We want the share of Se replaced by S at which WSe2 (single layer) has a formation energy of -0.698 eV/atom, with a tolerance of 0.010 eV/atom. Each run is a PBEsol calculation in GPAW 26.7.0. Runs can be done at 0, 25, 50, 75 and 100 %, and at no other setting.

At 0 %, the first run gives -0.482 eV/atom.

The result of the first run, made at the edge of the range of settings, was above the target. This leaves settings on one side only. Of these, 50 % is run next, with the result -0.627 eV/atom.

A linear estimate from the last two runs puts the target near 74 %. We use the closest available setting, 75 %. It gives -0.678 eV/atom.

The target is not yet reached, but the direction is correct. The next setting is 100 %, which gives -0.729 eV/atom.

No available setting meets the tolerance. The settings 75 % and 100 % are neighbours, and the target of -0.698 eV/atom falls between their results. Of these, 75 % comes closest, with -0.678 eV/atom. Linear interpolation between them places the target at about 85 %.

The runs described in this section appear in the table below, in the order in which they were carried out.

| share replaced (%) | formation energy (eV/atom) |
|---|---|
| 0 | -0.482 |
| 50 | -0.627 |
| 75 | -0.678 |
| 100 | -0.729 |